The task is to pick out, from 11 crystals of space group Im-3, one with a lattice parameter a of 7.40 Å within 0.02 Å. The candidates are calculated singly with PBE+U in VASP.

Each candidate's mean atomic mass is known in advance, and the list is below.

```
candidate,mean atomic mass (u)
TbCo7O12,38.2
MgTi4Co3O12,29.2
EuAu4Sb12,141.2
Ni3Sn4PbO12,52.5
LuMn4Cu3O12,38.9
KMn3Cr4O12,30.2
LiCr4Ni3O12,29.1
NaMn3Fe4O12,30.2
LaMg3Mn4O12,31.2
LiMn3Ni4O12,29.9
Ti4Ni3PbO12,38.3
```

For crystals of space group Im-3, past results suggest that a larger lattice parameter a usually comes with a higher mean atomic mass. We pick candidates with that in mind.

1. Starting with TbCo7O12, we get a lattice parameter a of 7.17 Å.
2. Too low. Going to a higher mean atomic mass, we tried Ni3Sn4PbO12 (52.5 u) and got 7.83 Å.
3. The straight line through the last two results reaches the target at a mean atomic mass of about 43.2 u, so LuMn4Cu3O12, with 38.9 u, is next. It comes out at 7.39 Å.

The target of 7.40 Å is met by LuMn4Cu3O12, at 7.39 Å, and we stop there after three runs.